Task: find the biaxial strain in the (100) plane at which Si3Ge (P-4m2) has a mean nearest-neighbour distance of 2.3479 Å (tolerance 0.0030 Å). Calculations are run with MACE-MPA-0 in MACE 0.3.16. Only the settings -3, -1.5, 0, +1.5 and +3 % are available for calculation.

The first run is made at 0 %. Result: 2.3834 Å. The value so far is too high. Since stretching a crystal usually moves its atoms apart, the next setting was taken on the side this indicates: −3 %, which gave 2.3463 Å.

This is within the tolerance, and the search ends. The interpolated setting for 2.3479 Å is about −2.87 %.